Among 9 crystals that contain oxygen, a crystal with a band gap of 0.6 eV (tolerance 0.1 eV) is sought. Candidates are calculated one after the other with LDA using the unnamed code. The calculations were performed on structures previously relaxed at the PBE level.

Each candidate is listed with its mean atomic mass, which is known beforehand.

| candidate | structure | mean atomic mass (u) |
|---|---|---|
| SrCaRuO4 | I4mm | 42 |
| NiSb2O4 | P4_2/mbc | 52 |
| NaNO3 | R-3c | 17 |
| Ti3TaO8 | P2/m | 38 |
| Sr4V3O10 | I4/mmm | 39 |
| Mg2ZnHgO4 | Amm2 | 47 |
| CaSnB2O6 | R-3 | 28 |
| LiNO3 | R-3c | 14 |
| AgNO3 | R-3c | 34 |

Among crystals that contain oxygen, those with a higher mean atomic mass have mostly been found to have a smaller band gap. The choice is guided accordingly. The search is begun with NiSb2O4, for which 0.2 eV is obtained. Since the result is too low, a lower mean atomic mass is required. The candidate Mg2ZnHgO4 (47 u) gives 0.6 eV. The target, 0.6 eV, is met by this crystal, which is therefore the one sought.